**Searching crystals of four elements for a chosen bulk modulus**

The aim is to find, among 13 crystals of four elements, one with a bulk modulus of 42.9 GPa, within 1.0 GPa. Candidates are calculated one after another with PBE+D4 in CP2K.

For each candidate, the mean nearest-neighbour distance is already known from previous calculations. The table lists these values.

| candidate | structure | mean nearest-neighbour distance (Å) |
|---|---|---|
| AlIn2Sb2N | P3m1 | 2.39 |
| AlInSbAs | Pmm2 | 2.59 |
| BaNaIn3P4 | P-43m | 2.67 |
| NaCaIn3P4 | P-43m | 2.66 |
| Bi2Sb2Te3Se3 | Pm | 2.94 |
| In4SbAsP2 | P-4m2 | 2.62 |
| AlGaSbAs | R3m | 2.52 |
| Al3SbAsP | Cm | 2.43 |
| Al3BSb2As2 | Amm2 | 2.37 |
| Ba2CaBiN | P4/mmm | 2.87 |
| AlGa2As2N | I-4m2 | 2.25 |
| Zn3HgSe2S2 | P3m1 | 2.42 |
| CdHgTeS | Pmm2 | 2.64 |

Previous results for crystals of four elements suggest a link: a larger mean nearest-neighbour distance mostly comes with a lower bulk modulus. The choice of candidates follows this.

For a start, In4SbAsP2 is taken. Its bulk modulus is 55.1 GPa.

Too high. The search moves to a larger mean nearest-neighbour distance and takes Ba2CaBiN (2.87 Å). Its result is 41.0 GPa.

Since the value is too low, NaCaIn3P4 is chosen next for its smaller mean nearest-neighbour distance, 2.66 Å. It gives 50.9 GPa.

Since the value is too high, BaNaIn3P4 is chosen next for its larger mean nearest-neighbour distance, 2.67 Å. It gives 43.3 GPa.

This is the crystal the search was aiming for.